To identify which of 14 crystals that contain oxygen has a median optical transition energy of 15.711 eV within 0.400 eV, we calculate the candidates one at a time with mBJ in VASP 6.6.1. The calculations start from structures relaxed with HSE06.

We collect the minimum direct gap of the candidates, taken from earlier calculations, in the following table.

```
candidate,minimum direct gap (eV)
SiGeO4 (I-4),7.8
GeSnO3 (cubic perovskite),3.2
LaYO3 (cubic perovskite),1.9
Ta2O5 (C2/m),4.7
MgSiO3 (R-3),8.3
Mg5ZnO6 (P-6m2),4.6
SrSnO3 (I4/mcm),3.5
Mg5HgO6 (P-6m2),0.9
Mg5CdO6 (P-6m2),3.4
Rb2KNb3O9 (P3m1),3.6
ZrGeO3 (cubic perovskite),2.6
LaAlO3 (cubic perovskite),4.2
TiGeO3 (cubic perovskite),2.7
HfGeO3 (cubic perovskite),2.6
```

The choice follows a trend from earlier results for crystals that contain oxygen: those with a larger minimum direct gap mostly show a higher median optical transition energy. The search begins with Mg5ZnO6, which yields 13.219 eV. Being below the target, this points to a crystal with a larger minimum direct gap, and Ta2O5, at 4.7 eV, yields 9.449 eV. The result for Ta2O5 moves away from the target, against the rule of thumb, so minimum direct gap alone does not determine the outcome. We continue the search. Since the result is too low, the next candidate has a larger minimum direct gap. For MgSiO3 (8.3 eV), we obtain 15.811 eV. This crystal meets the requirement, and no further candidates need checking.